Adjusting share of As replaced by Sb to reach a target lattice parameter a in Ga2AsP (Pm)

At which share of As replaced by Sb does the lattice parameter a of Ga2AsP (Pm) come to 6.9112 Å, to within 0.0100 Å? This question is addressed through r2SCAN calculations carried out in VASP 6.6.1. The runs are restricted to 0, 33.3, 66.7 and 100 %, and no other settings are available.

The initial run was made at 66.7 % and produced 7.0038 Å. This value is too high, and a single run does not show in which direction to proceed. A second run was therefore made at 0 %, giving 6.8048 Å. On a straight-line estimate through the last two results, the target lies at about 36 %. The next run was therefore made at 33.3 %, the nearest possible setting, and gave 6.9073 Å. This lies within the tolerance of the target, and the search is concluded after three runs.